# Adjusting pressure to reach a set density in LiZn (R-3m)

This search looked for the pressure that brought the density of LiZn (R-3m) to 4.44 g/cm³, with a tolerance of 0.02 g/cm³, using PBEsol in VASP. The set of settings at which runs could be made was restricted to 0, 1.5, 3 and 6 GPa.

A first calculation was made at 0 GPa. The result was 4.19 g/cm³. The run left the value too low. As pressure raises the density, the setting was moved to 3 GPa, and the result was 4.45 g/cm³. The tolerance was met at this point, and the search ended. Interpolating between the runs, exactly 4.44 g/cm³ would have been reached at about 2.88 GPa.